Which of 10 crystals of space group Immm has a maximum zone-centre phonon frequency without LO shift of 424 cm⁻¹, within 20 cm⁻¹? I worked through them one at a time with PBE calculations in the unnamed code. I collected the mean nearest-neighbour distance of the candidates from earlier calculations in this table:

| candidate | mean nearest-neighbour distance (Å) |
|---|---|
| ZnPb2TeSe2 | 2.929 |
| Co4RuSi10 | 2.330 |
| ZrTi2N3 | 2.140 |
| Sc2InN3 | 2.244 |
| Sc2GaN3 | 2.190 |
| Zr2GeO6 | 2.140 |
| YSc2In2N5 | 2.292 |
| HgPb2TeSe2 | 3.056 |
| Li2PdSe2 | 2.504 |
| Zr2HfTiO8 | 2.033 |

In earlier results for crystals of space group Immm, the ones with a larger mean nearest-neighbour distance mostly had a lower maximum zone-centre phonon frequency without LO shift, which is what I used here. I started with YSc2In2N5, which gives 572 cm⁻¹. Since the value is too high, the next choice is Li2PdSe2, whose mean nearest-neighbour distance is larger at 2.504 Å. The result is 409 cm⁻¹. This crystal is the one I was searching for.